For Ti (P6/mmm), I determine with PET-MAD-S 1.6 calculations in UPET the strain along [0001] under uniaxial stress at which the minimum optical phonon frequency comes to 148.0 cm⁻¹ within 1.0 cm⁻¹. I could only run calculations at -1.5, -0.75, 0, +0.75 and +1.5 %, so the answer is restricted to these settings.

The initial run at 0 % gives a value of 145.6 cm⁻¹. The value so far falls short of the target. To find the right direction, I make a second run at -1.5 % and find 156.0 cm⁻¹. I take -0.75 % next, between -1.5 % and 0 %, whose results lie on either side of the target. It gives 150.9 cm⁻¹. I end this search without a suitable setting. The target of 148.0 cm⁻¹ falls between the results of the neighbouring settings -0.75 % and 0 %, and both lie outside the tolerance. The better of them is 0 %, giving 145.6 cm⁻¹. A straight-line estimate between them puts the target near -0.34 %.